Using PW91 in FLEUR, we calculate the effective hole mass of 12 crystals that contain chlorine one after the other until one of them comes within 0.04 mₑ of 1.28 mₑ. Structural relaxation was done beforehand with PBEsol. We start from results that are already available. Earlier calculations give the following values of band gap for the candidates.

| candidate | structure | band gap (eV) |
|---|---|---|
| RbCl | rock salt | 5.079 |
| KPb2PCl2 | P-6m2 | 0.323 |
| Bi2SeCl2O | P-4m2 | 0.873 |
| BaNa4S2Cl2 | P4/mmm | 2.395 |
| NaCl | rock salt | 5.182 |
| BaSnNCl | R3m | 1.533 |
| CuCl | wurtzite | 0.707 |
| MgAg6Cl8 | Fm-3m | 1.144 |
| KCl | rock salt | 5.284 |
| KTlCl2 | P-3m1 | 3.688 |
| K4ICl3 | Pm-3m | 4.686 |
| K2BrCl | P4/mmm | 4.848 |

In crystals that contain chlorine, as earlier results show, the effective hole mass is mostly larger when the band gap is larger. This served as our guide in the search. The first candidate is K2BrCl, and its effective hole mass comes out as 1.38 mₑ. Since the value is too high, the next choice is K4ICl3, with a smaller band gap of 4.686 eV. Its result is 1.28 mₑ. This is within the tolerance of the target value, so this crystal is the one we wanted and no further candidates need to be checked.